Matching a required elastic constant C44 within crystals of four elements

The search covers 9 crystals of four elements. Elastic constant C44 is calculated successively with PBEsol in VASP 6.6.1 until a value within 2.0 GPa of 21.8 GPa is found.

Table: mean nearest-neighbour distance per candidate, from earlier calculations.

| candidate | structure | mean nearest-neighbour distance (Å) |
|---|---|---|
| Cs2YAgCl6 | P4/mmm | 2.767 |
| BaAlGeH | P3m1 | 2.148 |
| MgCd2Te2S | I-4m2 | 2.671 |
| LuZnAgP2 | P3m1 | 2.525 |
| Lu2AsPO8 | I-4m2 | 1.727 |
| Zn2AlPN4 | I-4 | 1.780 |
| InNi2AuBi | P3m1 | 2.618 |
| AlGaHgO4 | R3m | 1.957 |
| AlGa2SbP2 | P3m1 | 2.401 |

The choice of the next candidate follows a trend seen in earlier results for crystals of four elements: a larger mean nearest-neighbour distance mostly comes with a lower elastic constant C44.

Candidate 1: Cs2YAgCl6, result 6.4 GPa. The result falls short of the target. The next choice, MgCd2Te2S, has a smaller mean nearest-neighbour distance of 2.671 Å and gives 17.4 GPa. A straight line through the last two results puts the target at a mean nearest-neighbour distance of about 2.633 Å. Of the candidates left, InNi2AuBi comes nearest, at 2.618 Å, and it gives 43.3 GPa. No untried candidate has a mean nearest-neighbour distance in the interval from 2.618 Å to 2.671 Å, which is where the results so far and the search rule place the wanted crystal. The search therefore ended without finding it. The closest result was 17.4 GPa, obtained for MgCd2Te2S.